## Dependence of the mean nearest-neighbour distance of MgZn7O8 (Pm) on biaxial strain in the (010) plane

This section determines the biaxial strain in the (010) plane for which the mean nearest-neighbour distance of MgZn7O8 (Pm) is 1.993 Å within 0.001 Å. All runs use PBE in VASP. Runs are available at -1.6, -0.8, 0, +0.8 and +1.6 % and at no intermediate or further settings.

A first run at 0 % results in 1.998 Å. So far the result is too high. From physics, stretching a crystal usually moves its atoms apart. Accordingly, -1.6 % was run next, and it gave 1.989 Å. A linear estimate from the last two results gives about -0.89 %. The closest setting that can be used is -0.8 %, and it gives 1.993 Å. Since this is close enough to 1.993 Å, the search is complete.